The aim is to find, among 10 crystals of space group P4/mmm, one with a transverse speed of sound of 4.6 km/s (tolerance 0.2 km/s). Each candidate is calculated in turn with r2SCAN in the unnamed plane-wave code.

The mean nearest-neighbour distance of each candidate is known from earlier calculations and listed below.

| candidate | mean nearest-neighbour distance (Å) |
|---|---|
| TiVC2 | 2.110 |
| Li5ZrAs2N | 2.251 |
| TiNbC2 | 2.198 |
| AgPt | 2.766 |
| TaNb2Ru3 | 2.709 |
| AlRu2Si | 2.526 |
| ZrHfCN | 2.304 |
| In2TeSe | 3.025 |
| Ti2NbAl5 | 2.774 |
| ZnCdCu2O4 | 2.186 |

Following earlier results for crystals of space group P4/mmm, in which a larger mean nearest-neighbour distance mostly came with a lower transverse speed of sound, the choice is made accordingly. First up is TiVC2: 6.3 km/s. Too high. Next is AlRu2Si, with the larger mean nearest-neighbour distance of 2.526 Å, giving 4.0 km/s. Below the target, hence ZrHfCN next, whose mean nearest-neighbour distance of 2.304 Å is smaller. Result: 4.4 km/s. That matches 4.6 km/s within tolerance, and this crystal is the one looked for, found after three runs.